We look for the biaxial strain in the (0001) plane that brings the effective hole mass of ZnSiN2 (P3m1) to 0.576 mₑ, with a tolerance of 0.004 mₑ, using PBEsol calculations in Quantum ESPRESSO 7.5. The set of available settings is limited to -2, -1, 0, +1 and +2 %.

We start at +1 %, which gives 0.610 mₑ. This is too high. With only one run it is not clear which way to go, so a second run is made at +2 %. It gives 0.575 mₑ. The target of 0.576 mₑ is met within the tolerance, and the search ends here.